Which of these 10 crystals that contain lanthanum has a volume per atom of 18.62 Å³, within 0.30 Å³? We calculate the volume per atom one candidate at a time with PBE+U in VASP.

Here is the mean atomic mass of each candidate, which we already know:

| candidate | structure | mean atomic mass (u) |
|---|---|---|
| Ba2LaMnO5 | P2_1 | 60.9 |
| La3Cr5SiO14 | P3 | 40.4 |
| K2La2V3O10 | I4/mmm | 39.3 |
| KLaNiO3 | C2/m | 47.4 |
| LaEuAu7 | R-3m | 185.5 |
| La2MnO4 | P4_2/ncm | 56.7 |
| NaLaCo6O8 | Pm-3 | 40.2 |
| La2VCoO6 | P2_1/c | 48.4 |
| La3MnO6 | Cmc2_1 | 56.8 |
| BaLaCr2O6 | Pmn2_1 | 47.6 |

Previous calculations on crystals that contain lanthanum show a pattern: where the mean atomic mass is higher, the volume per atom is mostly larger as well. This steers our choice.

1. Our first calculation, for La3Cr5SiO14, gives 13.27 Å³.
2. Since we fell short, the next candidate is Ba2LaMnO5, whose mean atomic mass is higher at 60.9 u. It comes out at 18.75 Å³.

That matches the target of 18.62 Å³, so this crystal is our answer and the search is done.